## The formation energy of crystals of space group P4/mmm and a search for a target value

The task is to find which of 14 crystals of space group P4/mmm comes to a formation energy of -0.464 eV/atom, allowing 0.100 eV/atom. The candidates are calculated with PBEsol in the unnamed code, one at a time.

The mean nearest-neighbour distance of each candidate is already known from earlier calculations and is listed in the table below.

```
candidate	mean nearest-neighbour distance (Å)
CuMo	2.562
CoNi2PtRu4	2.563
TiAg3	2.820
TiVSi2	2.463
BaCaRu2O6	2.108
WSO6	1.760
Sr6CSN2	2.669
NbCu2Ir	2.620
Li2TaNbO6	2.118
Mg2ZrTiO6	2.101
SrZnF4	2.276
NbCrC2	2.138
MnW	2.572
HfNbSi2	2.595
```

The choice of candidates was guided by a trend seen in earlier results for crystals of space group P4/mmm: those with a larger mean nearest-neighbour distance mostly have a higher formation energy. The first candidate is TiAg3, and its formation energy comes out as 0.024 eV/atom. The value is too high. The next choice is therefore Sr6CSN2, which has a smaller mean nearest-neighbour distance of 2.669 Å, and its result is -0.373 eV/atom. This is within the tolerance of the target, so this crystal is the one that was looked for.